This entry searches for the share of Sb replaced by P at which Al2SbAs (R3m) has a density of 3.1 g/cm³, within 0.1 g/cm³. All runs use PBEsol in GPAW 26.7.0. Runs are available only at 0, 33.3, 66.7 and 100 %.

Run 1 at 33.3 % gives 3.7 g/cm³. The value is above the target. With one run the direction is not known, so the second run is at 100 %. Result: 3.1 g/cm³. This is within the tolerance. The search ends.